# Picking one of the films that contain oxygen by its ionisation energy

Our task is to find a crystal. It should have an ionisation energy of 6.8 eV, within 0.1 eV. The candidates are 13 films that contain oxygen, and we calculate them one by one with r2SCAN in GPAW 26.7.0.

Here is a table of the band gap for all candidates. The values come from earlier calculations.

| candidate | crystal structure | film | band gap (eV) |
|---|---|---|---|
| Na3BiO4(100) | I-42m | 7.9 Å | 1.1 |
| TaRhO4(110) | I4_1md | 4.7 Å | 1.3 |
| ZnO(110) | zinc blende | 8.0 Å | 1.6 |
| ZrHfO4(010) | Pc | 5.0 Å | 3.9 |
| RbO(100) | Immm | 4.2 Å | 1.4 |
| Au2O3(010) | Fdd2 | 12.8 Å | 0.4 |
| SiO2(0001) | P3_221 | 10.9 Å | 4.5 |
| NbVO5(010) | Cm | 5.6 Å | 2.0 |
| YNbO4(010) | Imm2 | 6.6 Å | 4.7 |
| YClO(100) | P4/nmm | 7.7 Å | 5.2 |
| SnO2(100) | rutile | 4.8 Å | 2.4 |
| SnSiO4(010) | P2_12_12 | 4.9 Å | 3.7 |
| ZnCdO2(11-20) | R3m | 5.1 Å | 1.3 |

Earlier work on films that contain oxygen gives us a hint. If the band gap is larger, the ionisation energy is mostly higher as well. We follow this hint when choosing.

Our first choice is ZnO(110). For it we obtain 6.0 eV.

The target is higher than this. We move to a crystal with a larger band gap. That is SnO2(100), at 2.4 eV. The result is 8.4 eV.

A straight line through the last two results puts the target at a band gap of about 1.9 eV. Of the remaining candidates, NbVO5(010) comes nearest (2.0 eV), and it gives 6.8 eV.

We are done. NbVO5(010) gives 6.8 eV, close enough to 6.8 eV. In total we needed three runs.